Candidates: 15 crystals with the rock-salt structure. The density of each is calculated in turn with BLYP in VASP until one reaches 6.0 g/cm³ within 0.2 g/cm³. Known mean atomic mass for all candidates:

```
candidate,mean atomic mass (u)
ZrS,62
PbTe,167
BiTe,168
LiCl,21
ZrN,53
AlCl,31
MgO,20
YSb,105
PtRh,149
TiTe,88
CaO,28
LaTe,133
PbS,120
PbSe,143
TiC,30
```

Earlier results for crystals with the rock-salt structure show that a higher mean atomic mass mostly goes with a higher density. This guides the choice among crystals with the rock-salt structure. PbSe is calculated first. Its density is 7.4 g/cm³. To bring the value down, a crystal with a lower mean atomic mass is taken: PbS, at 120 u. Its result is 6.9 g/cm³. From a straight line through the two latest results, the target corresponds to a mean atomic mass of about 79 u. The next candidate is TiTe, at 88 u, with a result of 6.0 g/cm³. This crystal is the one sought. The search is complete.